The target is a band gap of 0.38 eV, with a tolerance of 0.06 eV, and the candidates are 11 crystals that contain indium. Their band gap is calculated one by one with PBEsol in VASP 6.6.1.

For all candidates the mean atomic mass is available in advance, as shown below.

```
candidate           mean atomic mass (u)
AlInAs2 (P-6m2)                       73
Ga5InN6 (R3)                          46
InPt3 (Cu3Au type)                   175
Al3GaInP5 (R3m)                       42
Y3InN4 (P4/mmm)                       55
InPd4 (P-6m2)                        108
In6AsPO8 (P23)                        58
K3InCl6 (Fm-3m)                       44
YIn3Si2 (P6/mmm)                      82
InCl (Cmcm)                           75
Sc3Ga2InN6 (C2)                       39
```

Earlier results for crystals that contain indium indicate that a higher mean atomic mass mostly goes together with a smaller band gap. The choice of candidates was based on this.

The first candidate is AlInAs2, and its band gap comes out as 0.00 eV. This is too low, so a crystal with a lower mean atomic mass is tried next: In6AsPO8, whose mean atomic mass is 58 u. It gives 0.22 eV. A linear estimate from the two most recent results places the target near a mean atomic mass of 47 u. Among the crystals left, Ga5InN6, with 46 u, is closest and yields 1.36 eV. By a linear estimate from the last two runs, the target lies at a mean atomic mass of about 56 u. The calculation for the nearest remaining candidate, Y3InN4 with 55 u, gives 0.39 eV. With this result the search is complete: this crystal is the one that was looked for, and it took four runs to find it.